## The biaxial strain in the (001) plane needed for a given volume per atom of Pd5PtGe3 (Amm2)

The aim is a volume per atom of 14.723 Å³ for Pd5PtGe3 (Amm2), within 0.030 Å³, by changing the biaxial strain in the (001) plane. Each setting was calculated with PET-OMAD-S, using UPET. Keep in mind that we can only run the calculations at -3, -1.5, 0, +1.5 and +3 %, so the answer has to be one of those settings.

A first run at 0 % gives 14.841 Å³.

The current result is too high, and stretching a crystal usually gives it more volume. Putting those two together, the next setting to try was -1.5 %. It gave 14.718 Å³.

This result is within the tolerance, which ends the search.